Screening of crystals that contain nitrogen for a given minimum direct gap

The aim was to find which of 13 crystals that contain nitrogen has a minimum direct gap of 0.490 eV, within 0.080 eV. Candidates were calculated one after another using LDA in VASP 6.6.1.

Previous calculations give the volume per atom of all candidates. They are summarised in the table that follows.

| candidate | structure | volume per atom (Å³) |
|---|---|---|
| LuScAlN3 | Imm2 | 10.77 |
| AlGa2In2N5 | R3m | 10.20 |
| BN | wurtzite | 5.78 |
| Ga3PN2 | Imm2 | 13.52 |
| ScGa2N3 | I-4m2 | 11.99 |
| ScAlGaN3 | Imm2 | 9.50 |
| AlGaIn6N8 | P3m1 | 13.87 |
| ZnGeN2 | R-3m | 9.27 |
| Sc3Ga2N5 | C2/m | 10.32 |
| HfSi2N4 | R3m | 9.88 |
| Ge5SnN8 | R-3m | 10.30 |
| YAlGaN3 | P3m1 | 10.43 |
| YScInN3 | Cmmm | 12.48 |

In earlier results for crystals that contain nitrogen, crystals whose volume per atom is larger mostly have a smaller minimum direct gap. We rely on this trend when selecting candidates.

The first candidate was LuScAlN3, with a minimum direct gap of 0.989 eV.

With the result above the target, we turned to ScGa2N3, whose volume per atom of 11.99 Å³ is larger. It yielded 2.432 eV.

Contrary to the rule of thumb, ScGa2N3 moved the result away from the target. Factors other than the volume per atom must also play a part. Since the value was above the target, we chose a crystal with a larger volume per atom. The choice was AlGaIn6N8, at 13.87 Å³, which gave 0.451 eV.

It is therefore the crystal that was looked for. The search required three runs.